This section follows a search for the strain along [0001] under uniaxial stress that gives Zn8TeSe7 (R3m) a uniaxial stress of 0.68 GPa, within 0.10 GPa, the uniaxial stress being calculated with PET-OMat-S in UPET 0.3.1. The calculations, however, can be carried out only at the settings -1.5, -0.75, +0.75 and +1.5 %, and the answer must therefore be sought among these values.

Starting at -0.75 %, one obtains -0.66 GPa.

It is known that more stretching needs more tensile stress. With the current value too low, this fixes the side on which the search must continue, and the run with +0.75 % returned 0.69 GPa. This meets the target 0.68 GPa within the tolerance, which concludes the search after two runs.